Using VASP with HSE06, we looked for the share of Si replaced by Sn at which Si3N4 (P6_3/m) attains a volume per atom of 15.20 Å³, accepting results within 0.30 Å³. Runs are available at 0, 16.7, 50, 83.3 and 100 % and at no other settings.

A first run at 16.7 % returns 11.25 Å³.

This is too low. We needed a second point to see which direction helps and chose 0 %, which gives 10.35 Å³.

From a straight line through the last pair of results, the target should be reached near 90 %. The nearest setting available to us is 83.3 %, and it yields 15.24 Å³.

The run at 83.3 % gives 15.24 Å³, which meets the target, so we stop here after three runs.